Using r2SCAN+rVV10 in VASP, we calculate the minimum direct gap of 8 crystals that contain indium one by one until one comes within 0.09 eV of 0.67 eV. These calculations start from structures that had already been relaxed with PBE+D3(BJ). For each candidate the mean atomic mass is already available:

```
candidate     structure  mean atomic mass (u)
InClO              Pmmn                 55.42
In2TeSe              Cm                109.05
GaIn3Se4           P3m1                 91.26
InBrO              Pmmn                 70.24
GaIn3Te2Se2          Cm                103.42
Ga3InTe2Se2        P3m1                 92.14
GaIn3Se3S          P3m1                 85.39
In2Sb2Te3Se3         Cm                109.29
```

Among crystals that contain indium, a higher mean atomic mass has mostly gone together with a smaller minimum direct gap in earlier results, which helps guide the choice here. The first candidate is In2TeSe, and its minimum direct gap comes out as 0.55 eV. That is too low. The next candidate, GaIn3Te2Se2, has a lower mean atomic mass (103.42 u) and gives 0.50 eV. The result for GaIn3Te2Se2 moved away from the target, against the rule of thumb, so the mean atomic mass is not all that counts here. We carry on with the search. Since that falls short, we go for a lower mean atomic mass. Ga3InTe2Se2, with a mean atomic mass of 92.14 u, gives 0.64 eV. This is close enough to the target of 0.67 eV, so the search ends with this crystal after three runs.